A target band gap among crystals with the antifluorite structure

The aim is to find, among 10 crystals with the antifluorite structure, a crystal whose band gap comes to 3.9 eV within 0.1 eV. The band gap of one candidate at a time is calculated with PBE0 in VASP. The geometries come from an earlier relaxation with PBEsol and were kept as they were for the present calculations. The table below gives the mean atomic mass of each candidate, which was already known before the search began.

| candidate | mean atomic mass (u) |
|---|---|
| Rb2Te | 99.51 |
| K2Te | 68.60 |
| Na2Te | 57.86 |
| Li2S | 15.31 |
| Li2Te | 47.16 |
| K2O | 31.40 |
| Mg2Si | 25.56 |
| Na2S | 26.01 |
| Li2O | 9.96 |
| K2S | 36.75 |

Since earlier results for crystals with the antifluorite structure show that those with a higher mean atomic mass mostly have a smaller band gap, the mean atomic mass served as a guide in choosing the next candidate. The first candidate is K2Te, which gives 3.7 eV. Since the value lies below the target, the search moves to a lower mean atomic mass and takes Li2Te (47.16 u), which yields 3.8 eV. With this the search ended, since this crystal meets the target of 3.9 eV, after two runs in total.